We want to find the biaxial strain in the (0001) plane at which Li2TaNbO6 (R3) attains a band gap of 5.94 eV, to within 0.01 eV. This is done with a series of calculations using HSE06@PBE in GPAW. It should be kept in mind that the geometries come from a prior relaxation with PBE. Runs can be made at 0, +1.5, +3 and +4.5 %, but not at values in between or beyond these.

A first calculation at 0 % returns 6.04 eV. The first run already used a setting at one end of the available range, and its value came out too high. Only settings on one side of it are therefore left to try, so the search moves on to +3 %, which gives 5.94 eV. That is within the tolerance around the target of 5.94 eV, which brings the search to an end.